This search looks for the biaxial strain in its plane that brings the maximum zone-centre phonon frequency without LO shift of CuTe (single layer) to 209.4 cm⁻¹, to within 0.7 cm⁻¹, using PBEsol calculations in VASP. Only the settings 0, +0.5, +1 and +1.5 % are supported for runs.

A first calculation at 0 % gives 217.2 cm⁻¹. With the first run at an end of the range and its value too high, only one direction is left to explore. The workflow continues with +0.5 %: 214.3 cm⁻¹.

The last two runs define a straight line that meets the target at about +1.34 %. The nearest possible setting, +1.5 %, yields 207.6 cm⁻¹. Drawing a straight line through the last two results puts the target near +1.23 %. The next run uses +1 % and gives 211.1 cm⁻¹. Between +1 % and +1.5 % the result passes the target of 209.4 cm⁻¹, but both values stay outside the tolerance and no further setting is available. The best result is 211.1 cm⁻¹, at +1 %. A straight line through the two results reaches the target at about +1.24 %.

Each run mentioned so far is listed below, ordered by the time it was made.

\begin{tabular}{lr}
\hline
strain (\%) & max. phonon at Γ, no LO shift (cm⁻¹) \\
\hline
0 & 217.2 \\
0.5 & 214.3 \\
1.5 & 207.6 \\
1 & 211.1 \\
\hline
\end{tabular}